## Which of the crystals that contain oxygen has the effective electron mass I want?

Among 9 crystals that contain oxygen, I looked for an effective electron mass of 0.38 mₑ to within 0.01 mₑ, calculating one candidate at a time with PBE+D3(BJ) in CP2K 2026.2.

Earlier calculations already give the band gap of each candidate, and I have collected them in the table below.

```
candidate  structure  band gap (eV)
LuBO3           R-3c           5.19
LiBiO2          R-3m           1.13
NaLi7O4        P-43m           4.66
RbKSn2O3        R-3m           1.01
SrSn2PbO6       Pmm2           0.91
Sb2O3          P-3m1           0.30
Ca2GeO4       P2_1/c           3.91
SiGeSn2O8         Pm           1.10
CaH2O2         P-3m1           4.25
```

For crystals that contain oxygen, earlier results show a clear tendency: a larger band gap mostly comes with a larger effective electron mass. I let this guide the choice. First up is SrSn2PbO6, with an effective electron mass of 0.22 mₑ. The result is below the target, so I picked Ca2GeO4, whose band gap is larger at 3.91 eV. It gives 0.44 mₑ. Since the value is too high, I chose LiBiO2, with a band gap of 1.13 eV, which is smaller. The result is 0.36 mₑ. So the trail goes cold. The rule behind my search, read together with the values already in hand, points to a band gap somewhere from 1.13 eV to 3.91 eV. None of the untried crystals has one there. Of everything I computed, LiBiO2 came nearest, with 0.36 mₑ.